The workflow varies the pressure for HfNiSn (half-Heusler). It stops when the calculated mean nearest-neighbour distance is within 0.0050 Å of 2.6145 Å. All runs use r2SCAN in VASP 6.6.1. Only the settings 0, 4, 8 and 12 GPa are available for runs.

The starting setting is 0 GPa. The calculated value there is 2.6286 Å. The value so far is too high. Since pressure usually brings the atoms closer together, the next setting is taken from the side this points to. That setting is 4 GPa. It gives 2.6051 Å. The results for the neighbouring settings 0 GPa and 4 GPa enclose the target of 2.6145 Å. Both lie outside the tolerance. The workflow reports 4 GPa as the closest, with 2.6051 Å. A straight line through the two results crosses the target at about 2.4 GPa.